Which of the crystals that contain ruthenium comes closest to the wanted elastic constant C12

This page tracks a search through 11 crystals that contain ruthenium for an elastic constant C12 of 191.5 GPa within 5.0 GPa, with each candidate calculated separately in UPET 0.3.1 at the PET-OMAD-S level. For each candidate, the volume per atom is known from earlier work, and the table below summarises it.

| candidate | volume per atom (Å³) |
|---|---|
| AlAgRuW (F-43m) | 14.923 |
| HfInIrRu (F-43m) | 16.369 |
| TiNbAl4CuRu (P-4m2) | 14.760 |
| HfTiRuN3 (P3m1) | 10.044 |
| HfAlIrRu (F-43m) | 15.046 |
| Zr3Hf3RuN7 (I4mm) | 11.352 |
| LaRu4As12 (Im-3) | 18.067 |
| ScHfRu2 (P4/mmm) | 16.145 |
| TaRuW2 (F-43m) | 15.586 |
| NiRu3 (P-6m2) | 12.718 |
| Ru11Mo (R32) | 13.463 |

For crystals that contain ruthenium, earlier results suggest that the volume per atom and the elastic constant C12 mostly move in opposite directions, so those with a larger volume per atom tend to have a lower elastic constant C12. This guides the choice. The search begins with ScHfRu2, at 91.7 GPa. Below target. The next choice is Zr3Hf3RuN7, with a smaller volume per atom of 11.352 Å³. Its result is 210.2 GPa. The linear estimate from the last two results is a volume per atom of about 12.108 Å³, so we take NiRu3, whose volume per atom of 12.718 Å³ is nearest among those left. It gives 187.8 GPa. That matches the target of 191.5 GPa closely enough, and this crystal is the one the search was after.